## Screening sheets that contain oxygen by electron affinity

The search covers 9 sheets that contain oxygen and seeks an electron affinity of 1.676 eV, within 0.200 eV, using PBE+D3(BJ) in Quantum ESPRESSO 7.5 for one candidate after another.

For each candidate, the band gap is already known from earlier calculations:

```
candidate          form  band gap (eV)
LiIO4      single layer           2.51
H3OF       single layer           7.12
Ge2CO2         3 layers           1.57
LiBrO4     single layer           3.20
Bi2S2O     single layer           0.96
BiIO       single layer           1.60
AlHO2          3 layers           4.49
InBrO          2 layers           2.21
LiClO4     single layer           5.89
```

In earlier results for sheets that contain oxygen, the electron affinity is mostly smaller when the band gap is larger. The candidates are chosen with this in mind.

The first candidate is InBrO. Its electron affinity is 4.952 eV. Too high. A candidate with a larger band gap follows, namely LiClO4 at 5.89 eV, and yields 2.053 eV. The value is too high, so H3OF, with a larger band gap of 7.12 eV, comes next and gives 1.736 eV. The search ends here, after three runs, with this crystal as the answer.